## Finding the biaxial strain in the (0001) plane at which MoS2 (P6_3/mmc) reaches a chosen minimum direct gap

This part asks at which biaxial strain in the (0001) plane the minimum direct gap of MoS2 (P6_3/mmc) comes to 1.846 eV, with a tolerance of 0.020 eV. To answer this, calculations were run with r2SCAN+D3(BJ) in the unnamed code. No settings other than -1.6, -0.8, 0, +0.8 and +1.6 % can be used in the calculations.

Starting at 0 %, the calculated value is 1.747 eV. So far the value is too low, and one run cannot tell which way to go. The second run, at -0.8 %, gives 1.843 eV. This meets the target of 1.846 eV within the tolerance, and the search ends.